Using rVV10 in Quantum ESPRESSO 7.5, we calculate the volume per atom of 10 crystals that contain silicon one after the other until one reaches 16.584 Å³ within 0.800 Å³. For every candidate the mean atomic mass is already known. The table gives it.

```
candidate      structure  mean atomic mass (u)
Zn2SiGeSe6            R3                 70.53
SiGe3               P3m1                 61.49
SiGe3C2             P3m1                 45.00
Li2CdSi          Heusler                 38.59
SiPbAs2              R3m                 96.28
MoSi2C3             P3m1                 31.36
SnSiO4              Cmmm                 35.13
HfPtSi      half-Heusler                133.89
SiC3                P3m1                 16.03
SiPbBi2              R3m                163.31
```

Earlier results for crystals that contain silicon show that those with a higher mean atomic mass mostly have a larger volume per atom. This guides the choice of candidates.

We take SiPbBi2 first and obtain a volume per atom of 34.737 Å³. The value lies above the target. We therefore choose Zn2SiGeSe6, with a lower mean atomic mass of 70.53 u, and obtain 23.044 Å³. The last two results, joined by a straight line, point to a mean atomic mass of about 19.27 u. Of the candidates left, SiC3 (16.03 u) comes closest, and its calculation returns 8.313 Å³. A straight line through the last two results puts the target at a mean atomic mass of about 46.63 u. Among the remaining candidates, SiGe3C2 comes nearest (45.00 u), and it gives 16.084 Å³. The result meets the target of 16.584 Å³, so this crystal is the one sought.